The aim was a mean nearest-neighbour distance of 2.6282 Å for MoAsI (R3m), to within 0.0010 Å, by adjusting the number of layers. The calculations used PBE+D3(BJ) in VASP. The available settings are limited to 1, 2, 3 and 5 layers, so the answer has to be taken from among these.

At 2 layers, the calculation gives 2.6316 Å. That is too high, and a single run does not show which way to go, so the next run was at 5 layers. It gave 2.6254 Å. Since the target is bracketed by 2 layers and 5 layers, I tried 3 layers, which lies between them, and obtained 2.6279 Å. This lies within the tolerance, so the search ends here.

For completeness, the runs are listed here in the order in which they were done.

| layers | mean nearest-neighbour distance (Å) |
|---|---|
| 2 | 2.6316 |
| 5 | 2.6254 |
| 3 | 2.6279 |